**Screening of crystals of space group I-4m2 that contain nitrogen for a target minimum optical phonon frequency**

A minimum optical phonon frequency of 364.3 cm⁻¹, within 9.0 cm⁻¹, is the target for a search among 13 crystals of space group I-4m2 that contain nitrogen. Each candidate is calculated in turn with PET-OMAD-S in UPET 0.3.1.

Listed below is the bulk modulus of every candidate, as known from earlier calculations.

```json
[
  {"candidate": "Ga3As2N", "bulk modulus (GPa)": 88.8},
  {"candidate": "In3As2N", "bulk modulus (GPa)": 71.4},
  {"candidate": "AlSnBrN2", "bulk modulus (GPa)": 117.7},
  {"candidate": "B3AsN2", "bulk modulus (GPa)": 247.8},
  {"candidate": "Al3As2N", "bulk modulus (GPa)": 91.4},
  {"candidate": "Al2GaIn2N5", "bulk modulus (GPa)": 164.5},
  {"candidate": "La3Si2N3O4", "bulk modulus (GPa)": 143.9},
  {"candidate": "GaIn4As4N", "bulk modulus (GPa)": 66.0},
  {"candidate": "B3PN2", "bulk modulus (GPa)": 260.1},
  {"candidate": "YScAl2Ga4N8", "bulk modulus (GPa)": 163.9},
  {"candidate": "AlIn2As2N", "bulk modulus (GPa)": 77.3},
  {"candidate": "AlGa2In2N5", "bulk modulus (GPa)": 161.2},
  {"candidate": "AlIn6N7", "bulk modulus (GPa)": 138.9}
]
```

A trend is known from earlier results for crystals of space group I-4m2 that contain nitrogen: a higher bulk modulus mostly goes with a higher minimum optical phonon frequency. It is applied here to guide the choice.

A value of 38.7 cm⁻¹ is calculated for the first candidate, GaIn4As4N.

As the last value lies below the target, B3AsN2, with a higher bulk modulus of 247.8 GPa, follows. It yields 277.6 cm⁻¹.

With the result too low, B3PN2 is calculated next, as its bulk modulus of 260.1 GPa is higher. The value obtained is 358.1 cm⁻¹.

The crystal sought is thereby found, and no further candidates are examined.